The task is to find, among 8 crystals that contain indium, a crystal whose effective electron mass is 0.056 mₑ within 0.010 mₑ. Each candidate is calculated in turn with PBE+rVV10L, using VASP 6.6.1.

The following table lists the band gap of the candidates, as found in earlier calculations.

```
candidate            band gap (eV)
InP (wurtzite)               0.542
Al5Ga2InSb2As6 (Pm)          0.477
Ga3InSe4 (P3m1)              0.578
YGaInN3 (P3m1)               1.036
InBSbP (R3m)                 0.428
YScInN3 (P3m1)               1.165
YAlInN3 (P3m1)               1.573
LiLu4InS8 (F-43m)            0.817
```

Earlier results for crystals that contain indium show that those with a larger band gap mostly have a larger effective electron mass. We use this to guide the choice.

1. Starting with YAlInN3, the calculation gives 0.431 mₑ.
2. That is too high, so we turn to a crystal with a smaller band gap: Ga3InSe4, whose band gap is 0.578 eV. It gives 0.098 mₑ.
3. A linear estimate from the last two results points to a band gap of roughly 0.453 eV. Among those not yet tried, Al5Ga2InSb2As6 lies nearest with 0.477 eV, and we obtain 0.058 mₑ.

So this is the crystal we were seeking, and no further candidates need be examined.